Picking from crystals of space group C2/m by band gap

Among 10 crystals of space group C2/m I want to find one with a band gap of 4.7 eV, within 0.1 eV. The band gap is computed with HSE03 in VASP for one candidate after another. Before these calculations, the structures had been relaxed with another method, namely PBE.

Each candidate comes with a known mean atomic mass, given in this table.

| candidate | mean atomic mass (u) |
|---|---|
| SiGeSn2O8 | 38.84 |
| NbCuO3 | 40.89 |
| BaTi2O5 | 39.13 |
| Mg2As2O7 | 28.22 |
| V2Zn2O7 | 31.33 |
| SiGe3O8 | 31.16 |
| FeRuSb2O6 | 49.64 |
| Hf2SiGeO8 | 48.81 |
| Zn2As2O7 | 35.69 |
| Li12I2BrCl9 | 30.67 |

For crystals of space group C2/m, I know from earlier results that the band gap mostly falls as the mean atomic mass rises. Where I need a smaller band gap, I pick a candidate whose mean atomic mass is higher.

I start with V2Zn2O7, whose band gap comes out at 3.4 eV. Since the value lies below the target, I choose a crystal with a lower mean atomic mass. This is Mg2As2O7 (28.22 u), which gives 4.8 eV. This is near enough to 4.7 eV, and I take this crystal as the one sought.